We searched for the pressure that gave Ga4As3P (P3m1) a volume per atom of 21.44 Å³, within 0.09 Å³. The calculations used PBE in CP2K. Runs were possible only at 0, 1.5, 3, 4.5 and 6 GPa.

The search began at 3 GPa, which gave 22.24 Å³. Pressure lowers the volume per atom. The value so far was too high, so this fixed the side to search. We ran 4.5 GPa and obtained 21.83 Å³. We drew a straight line through the last two results. It hit the target near 5.9 GPa. We ran the closest setting, 6 GPa, and got 21.46 Å³. The result was close enough to the target of 21.44 Å³. The search ended after three runs.

The table below lists all runs in the order they were made.

```
pressure (GPa),volume per atom (Å³)
3,22.24
4.5,21.83
6,21.46
```